The task is to find the share of Ge replaced by Sn at which Si5Ge3 (Amm2) has a band gap of 0.494 eV, to within 0.020 eV. The band gap is calculated with r2SCAN+rVV10 in VASP. The geometry of each crystal was taken from a previous relaxation with r2SCAN. Keep in mind that the crystal can be computed at 0, 33.3, 66.7 and 100 % only.

Starting at 66.7 %, we obtain 0.249 eV. The value is below the target. With only one run, the direction is not yet known, so we try 0 % as well and obtain 0.498 eV. Since this value lies within the tolerance, no further run is needed.